Finding the biaxial strain in the (001) plane that gives MnSi (P2_13) the wanted mean nearest-neighbour distance

The question here is which biaxial strain in the (001) plane gives MnSi (P2_13) a mean nearest-neighbour distance of 2.2963 Å, within 0.0009 Å, and we settled it with PBE calculations in GPAW 26.7.0. The available runs are restricted to -1, -0.5, 0, +0.5 and +1 %, and intermediate settings were not computed.

The first run, at 0 %, gives 2.2870 Å. Given that stretching a crystal usually moves its atoms apart, a value that is too low points toward +0.5 %, and the run there gave 2.2914 Å. The last two runs, joined by a straight line, suggest roughly +1.06 %, and the nearest setting we could use, +1 %, yields 2.2957 Å. This is within the tolerance, which ends the search after three runs.